Here we want to know what thickness of a film with (100) faces brings the mean nearest-neighbour distance of VO2 (P4_2/mnm) to 1.8465 Å, within a tolerance of 0.0030 Å. Each step is a calculation with PBEsol using GPAW. In this tutorial, the only settings we can run are 4.5, 6.8, 9.1 and 11.3 Å.

Starting at 9.1 Å, the result is 1.8314 Å. That is too low. With only one run, we do not yet know which way to go, so a second run is made at 11.3 Å. It gives 1.8462 Å. Since this lies within the tolerance, no further runs are needed.